Adjusting the pressure to reach a target mean nearest-neighbour distance in VMoSi3Ge (Amm2)

The task was to determine the pressure that brings the mean nearest-neighbour distance of VMoSi3Ge (Amm2) to 2.556 Å within 0.001 Å. I used PBEsol in VASP for this. Please keep in mind that the runs are restricted to 0, 1.5, 3 and 4.5 GPa.

The first run, at 0 GPa, gave 2.572 Å. It is known that pressure usually brings the atoms closer together. As the value was too high, the next run used 3 GPa, and the result was 2.561 Å. On a straight line through the two latest runs, the target falls at about 4.4 GPa. The run at 4.5 GPa, the closest available, gave 2.556 Å. With this result the target is met within the tolerance, after three runs.